Among 12 crystals that contain ruthenium, one is sought whose density is 5.24 g/cm³, within 0.40 g/cm³. Each candidate is calculated in turn, using PBEsol in VASP.

The mean atomic mass is already known for all candidates. It is given in the table below.

| candidate | structure | mean atomic mass (u) |
|---|---|---|
| NiRu2 | fluorite | 87 |
| NiCuRu | P3m1 | 74 |
| Ru2BiAsO6 | R3 | 58 |
| RuRe | R-3m | 144 |
| TiTaAlRu | Pmmm | 89 |
| Co3RuSi8 | C2/m | 42 |
| LaLuRu6Si4 | P6/mmm | 86 |
| Ni2RuSi6 | P-3m1 | 43 |
| Al2Cu9Ru | P-3m1 | 61 |
| TiRuWMoO8 | Pm | 46 |
| MnNi2Pt3Ru2 | Cmmm | 120 |
| Ta2RuCN2 | Pm | 84 |

Earlier work on crystals that contain ruthenium gives a rule. A higher mean atomic mass mostly means a higher density. The search follows this rule.

First, Al2Cu9Ru is calculated. The result is 8.37 g/cm³. This is too high. So the next candidate should have a lower mean atomic mass. It is Co3RuSi8, with a mean atomic mass of 42 u. It gives 5.32 g/cm³. The value is close enough to 5.24 g/cm³. This crystal is therefore the answer.